## The mean nearest-neighbour distance of crystals of four elements: locating a crystal with a wanted value

The task is to find which of 12 crystals of four elements has a mean nearest-neighbour distance of 2.05 Å, within 0.02 Å. For this, the mean nearest-neighbour distance of one candidate after another is calculated with PET-OMat-S, using UPET 0.3.1.

The mean atomic mass of each candidate is already known and is listed in the following table.

```
candidate	structure	mean atomic mass (u)
NiAuSnSb	P3m1	124.0
ScGaCu2Se4	I-4	69.7
AlGa2In3Sb6	P31m	103.5
ZrNbCN	P4/mmm	52.5
AlGa2InP4	Pm	50.6
Cd2Ge2AsP3	C2	67.2
Al2SbAs2P	Cm	59.4
HfW2Mo3N6	P-3m1	76.5
ZnHgBiI	P3m1	150.5
Al2GaSbAs2	I-4m2	65.9
B3SbAsP	Cm	43.3
Ti4PdPt3Ge4	P-43m	97.8
```

Among crystals of four elements, a higher mean atomic mass has mostly been found together with a larger mean nearest-neighbour distance in earlier results. The search is guided by this rule. The first candidate is Ti4PdPt3Ge4, for which a mean nearest-neighbour distance of 2.58 Å is obtained. The value is too high. The next candidate is therefore B3SbAsP, whose mean atomic mass of 43.3 u is lower, and 2.04 Å is found for it. Since the result is close enough to the target, 2.05 Å, this crystal is taken as the answer.